## Search of crystals that contain arsenic for a crystal of given minimum direct gap

Which of 10 crystals that contain arsenic has a minimum direct gap of 5.3 eV, within 0.1 eV? I calculate the minimum direct gap one candidate at a time with HSE06@PBE in GPAW. All calculations start from structures relaxed with r2SCAN.

For guidance, here is the mean atomic mass of each candidate, known beforehand.

```
candidate,structure,mean atomic mass (u)
Al4AsP3,Cm,34
AlGa2SbAs2,I-4m2,73
Na6AsPO8,P23,23
AlB3As4,P-43m,45
Li3As,Fm-3m,24
AlInAs2,R3m,73
Al6GaAs6N,Cm,50
MgSiAs2O8,Amm2,28
Ga2AsP,P3m1,61
CdGeAs2,I-42d,84
```

For crystals that contain arsenic, earlier results show mean atomic mass and minimum direct gap mostly moving in opposite directions: a higher mean atomic mass usually means a smaller minimum direct gap. I pick candidates accordingly.

First, MgSiAs2O8: 4.3 eV.

Too low. I pick Na6AsPO8, with a lower mean atomic mass of 23 u, and get 5.3 eV.

This crystal fits the requirement. Search complete.